The biaxial strain in the (001) plane at which the minimum direct gap of GeSn3O8 (C2/m) comes to 0.654 eV, within 0.020 eV, is sought. Calculations were performed with PBE in CP2K. Prior to these calculations, all structures were relaxed with PBEsol. No settings other than 0, +1, +2 and +3 % were considered in the calculations.

First, a run at 0 % is performed, giving 0.780 eV. A value that was too high was obtained in the first run, which used one of the two extreme settings. The remaining candidates all lay on one side, and +1 % was taken next. The result was 0.661 eV. The target 0.654 eV is thereby reached within the tolerance, and no further runs were made.